### Finding the share of Pd replaced by Zn at which CdPd5As (P4/mmm) reaches a wanted lattice parameter a

The task is to find the share of Pd replaced by Zn that brings the lattice parameter a of CdPd5As (P4/mmm) to 3.996 Å within 0.001 Å. I use PBEsol in VASP 6.6.1 for each run. For the calculations, I am limited to 0, 5, 10 and 20 %.

Starting at 20 %, I get 4.016 Å.

Starting from the extreme setting gave a value that is too high, so I move inward to 5 %. The result is 3.997 Å. This satisfies the tolerance, so no further run is needed.